For HgTe (zinc blende), we look for the thickness of a film with (100) faces that brings the electron affinity to 4.44 eV, within 0.04 eV. Each run uses PBEsol in VASP 6.6.1. The settings we can actually compute are 4.6, 6.9, 9.2 and 11.5 Å, and that is the full list.

Our first try is at 9.2 Å, and it comes out at 4.28 eV.

We need a higher value but can't tell the direction from one run, so we check 11.5 Å. It gives 4.46 eV.

We now hit 4.44 eV within the tolerance, which finishes the search after two runs.